At what biaxial strain in the (0001) plane does the volume per atom of ScZnAlO4 (R3m) come to 10.712 Å³, within 0.020 Å³? Calculations with PW91 in SIESTA 5.4.2 answer this. Values exist only at -3, -2, -1 and 0 %, with no intermediate settings.

At 0 % the result is 11.118 Å³.

It is known that stretching a crystal usually gives it more volume. As the value obtained so far is too high, -2 % is chosen next and yields 10.854 Å³.

By a straight line through the two latest runs, the target lies at about -3.1 %, so -3 % is next, giving 10.717 Å³.

The result matches the target of 10.712 Å³ within the tolerance, so the search ends after three runs.